**Screening crystals that contain tin by minimum direct gap**

Using LAK in VASP, we calculate the minimum direct gap of candidates from a set of 10 crystals that contain tin, one at a time, until one lies within 0.04 eV of 0.74 eV. All structures used here were first relaxed with rVV10. Each candidate comes with a known mean atomic mass, listed below.

| candidate | mean atomic mass (u) |
|---|---|
| GeSnO2 (Cmc2_1) | 55.83 |
| Si4Sn4Te9S3 (P1) | 91.59 |
| Ge4Sn4Te9S3 (P1) | 100.50 |
| SnSe (Pnma) | 98.84 |
| SrSnO2 (Cmc2_1) | 59.58 |
| MgCd3Sn2O6 (P4mm) | 57.91 |
| SnS (Pnma) | 75.38 |
| BaSnO2 (Cmc2_1) | 72.01 |
| CdSnO2 (Cmc2_1) | 65.78 |
| SnSb2Te4 (R-3m) | 124.66 |

Within crystals that contain tin, earlier results link the two properties. Crystals with a higher mean atomic mass mostly have a smaller minimum direct gap, and we pick the next candidate with this in mind. We start with SnSe, which gives 1.38 eV. That is too high, so we move to a crystal with a higher mean atomic mass: SnSb2Te4, at 124.66 u. It gives 0.29 eV. The value is below the target, so we go to a lower mean atomic mass. Ge4Sn4Te9S3, with 100.50 u, gives 0.73 eV. This crystal meets the target of 0.74 eV within the tolerance, so we stop after three runs.